**Finding the right biaxial strain in the (001) plane for a chosen mean nearest-neighbour distance in NbCoRhRu (Pmmm)**

The question here is which biaxial strain in the (001) plane brings the mean nearest-neighbour distance of NbCoRhRu (Pmmm) to 2.7073 Å, within 0.0008 Å. We answer it with PET-OMat-S calculations in UPET 0.3.1. Only 0, +1.5, +3 and +4.5 % are available as settings for the runs.

A first calculation at 0 % yields 2.6900 Å.
The value so far is too low. Since stretching a crystal usually moves its atoms apart, the next setting to try is +3 %, which gives 2.7086 Å.
With the target caught between 0 % and +3 %, +1.5 % is the natural next step. It gives 2.7067 Å.
This meets the target of 2.7073 Å within the tolerance, so no further runs are needed. In all, the search took three runs.